This section asks which biaxial strain in the (0001) plane gives Hf2Mo3C5 (R-3m) a density of 10.46 g/cm³, within 0.02 g/cm³, and answers it with PET-MAD-S 1.6 calculations in UPET. Calculations can be done at 0, +1, +2 and +3 % and at no other setting.

The search begins at 0 %, with a result of 10.58 g/cm³. It is known that stretching a crystal usually lowers its density. With the current value too high, the search continues at +2 %, which yields 10.32 g/cm³.

By a linear estimate from the last two runs, the target lies at about +0.9 %. The next run is at +1 %, the nearest available setting, and gives 10.45 g/cm³. With this value the target of 10.46 g/cm³ is met, and no further run is needed.